# Matching a wanted minimum direct gap among crystals of space group Pmn2_1

To find a minimum direct gap of 0.832 eV, within 0.050 eV, among 11 crystals of space group Pmn2_1, we calculate the minimum direct gap of single candidates in turn, with r2SCAN in GPAW. We did not relax the structures with the same method: that step had already been done with rev-vdW-DF2. For every candidate the mean atomic mass is known beforehand, and we list it below.

| candidate | mean atomic mass (u) |
|---|---|
| W2TeSe3 | 122.03 |
| Pb2SeS | 131.36 |
| CdSnTeSe | 109.42 |
| Ga2AsCl | 62.45 |
| Sn2AsF | 82.83 |
| Ge2PBr | 64.03 |
| GeSnSe2 | 87.32 |
| Sn2PF | 71.85 |
| Ga2NCl | 47.23 |
| SnO | 67.35 |
| Ge2SeS | 64.07 |

A useful guide comes from earlier results for crystals of space group Pmn2_1. Those with a higher mean atomic mass mostly have a smaller minimum direct gap, so we pick candidates with this in mind. The first candidate is Ga2NCl, and its minimum direct gap comes out as 2.125 eV. The value lies above the target. Moving to a higher mean atomic mass, we calculate CdSnTeSe, whose mean atomic mass is 109.42 u, and get 0.866 eV. That is close enough to the target of 0.832 eV, so this crystal is our answer.